# Selecting among crystals of space group R-3m a crystal with a prescribed c-axis Drude plasma energy

Among 9 crystals of space group R-3m, one is sought whose c-axis Drude plasma energy equals 4.78 eV within 0.20 eV. The candidates are calculated one after the other with LDA in VASP.

Earlier calculations give the following values of volume per atom for the candidates.

```json
[
  {"candidate": "IrRu", "volume per atom (Å³)": 13.5},
  {"candidate": "AlCu", "volume per atom (Å³)": 13.0},
  {"candidate": "PtIr", "volume per atom (Å³)": 14.4},
  {"candidate": "HfTiC2", "volume per atom (Å³)": 10.9},
  {"candidate": "TiVC2", "volume per atom (Å³)": 9.1},
  {"candidate": "RhIr", "volume per atom (Å³)": 13.6},
  {"candidate": "NiIr", "volume per atom (Å³)": 12.3},
  {"candidate": "CuPt", "volume per atom (Å³)": 13.1},
  {"candidate": "NiCu", "volume per atom (Å³)": 10.4}
]
```

Earlier results for crystals of space group R-3m show that those with a larger volume per atom mostly have a higher c-axis Drude plasma energy. This guides the choice of candidates.

The search begins with IrRu. Its c-axis Drude plasma energy is calculated to be 9.73 eV. The value is too high. Taking NiCu next, whose volume per atom is 10.4 Å³ and thus smaller, gives 4.78 eV. This crystal is therefore the one sought, and the search ends.